Tuning the volume per atom of AlInCdO4 (R3m) by biaxial strain in the (0001) plane

At which biaxial strain in the (0001) plane does the volume per atom of AlInCdO4 (R3m) come to 12.49 Å³, within 0.02 Å³? We answer this with calculations using PBEsol in VASP. We restrict the calculations to the settings -0.75, 0, +0.75 and +1.5 %, since the setup admits no others.

At 0 %, the first calculation yields 12.28 Å³. The current value is too low. Since stretching a crystal usually gives it more volume, the search moves to +0.75 %, which gives 12.38 Å³. A straight line through the two latest runs points to about +1.57 %. The closest available setting, +1.5 %, returns 12.48 Å³. That meets the tolerance, so no further run is needed.